The task is to find, among 12 crystals that contain zinc, one whose formation energy is -2.2507 eV/atom within 0.0900 eV/atom. Candidates are calculated one by one with PBEsol, using Quantum ESPRESSO.

Each candidate's mean atomic mass is known beforehand and appears in the table below.

```
candidate            mean atomic mass (u)
Zn5Hg2TeS6 (R3m)                       75
Mg3Zn2CdTe6 (P31m)                     90
MgZn2CdGe2O8 (Imm2)                    39
NaZn3 (Cu3Au type)                     55
ZnCr4CuO8 (I-4m2)                      33
Zn3CdO4 (R-3m)                         47
Rb2CaZnF6 (P4/mmm)                     39
Zn3CdO4 (P3m1)                         47
ZnHg2Te2S (Imm2)                      126
TiZn2Ni (P4/mmm)                       59
ZnCdSi4O10 (Amm2)                      28
ZnHg2PbTe4 (Aem2)                     148
```

In the search that follows, one guide is the trend seen earlier for crystals that contain zinc: where the mean atomic mass is higher, the formation energy is mostly higher as well.

Calculated first, Mg3Zn2CdTe6 has a formation energy of -0.5884 eV/atom. This is too high, so a crystal with a lower mean atomic mass comes next: ZnCdSi4O10, with 28 u. It gives -2.2758 eV/atom. The crystal sought is therefore this one, found within the tolerance of the target after two runs.